Which biaxial strain in the (001) plane brings the density of Y2Zr2O7 (Fd-3m) to 5.604 g/cm³, within 0.009 g/cm³? r2SCAN calculations in the unnamed plane-wave code are made at several settings to find out. The available settings are limited to -2.4, -1.6, -0.8 and 0 %.

A first calculation at 0 % yields 5.431 g/cm³. It is known that stretching a crystal usually lowers its density. The value so far being too low, −0.8 % was chosen next and gave 5.489 g/cm³.

A straight line through the last two runs reaches the target at about −2.39 %. The nearest available setting, −2.4 %, gives 5.609 g/cm³. The value is close enough to the target, so no further run is needed. The search took three runs.